**Search over thickness of a film with (010) faces for a prescribed minimum direct gap of CsGeBr2Cl (Cm)**

Using GPAW with PBE, we determined which thickness of a film with (010) faces brings the minimum direct gap of CsGeBr2Cl (Cm) to 3.036 eV, allowing a deviation of 0.060 eV. Runs are available at 4, 8, 12 and 16 Å and at no other settings.

The initial setting of 16 Å results in 2.286 eV.

Since the first run was made at an extreme setting and the value obtained was too low, the remaining settings all lie on one side. Of these, 8 Å is the next, and it gives 3.024 eV.

This lies within the tolerance, and the search ends here.